The aim is to find the share of O replaced by N at which the density of states near the Fermi level of Ti2O (CdI2 type) reaches 2.43 states/eV per atom, to within 0.01 states/eV per atom. The density of states near the Fermi level is calculated with GFN1-xTB in tblite. Calculations are available only at the following settings: 0, 5.56, 11.11 and 25 %.

Starting at 11.11 %, the result is 2.59 states/eV per atom. This is too high, and one run does not show which way to move, so a second run is made at 0 %. It gives 2.71 states/eV per atom. A linear estimate from the last two runs puts the target at about 25.9 %. The closest setting available is 25 %, and it gives 2.44 states/eV per atom. That is close enough to 2.43 states/eV per atom, and no further runs are made. In total three runs were needed.